Calculations with PBE in FLEUR are used to find the biaxial strain in its plane at which the minimum direct gap of GaSe (single layer) comes to 2.067 eV, within 0.030 eV. Prior to these calculations, all structures were relaxed with PBEsol. Calculations can be carried out only at the following settings: -0.8, 0, +0.8 and +1.6 %.

A first run was made at 0 %, giving 2.250 eV. This value is too high, and from a single run the direction of the correction cannot be told, so a second run was made at -0.8 %. It gave 2.440 eV.

A straight line through the last two runs reaches the target at about +0.77 %. The nearest available setting, +0.8 %, was run next and gave 2.066 eV. The result lies within the tolerance of the target, and no further runs are made. In total, three runs were required.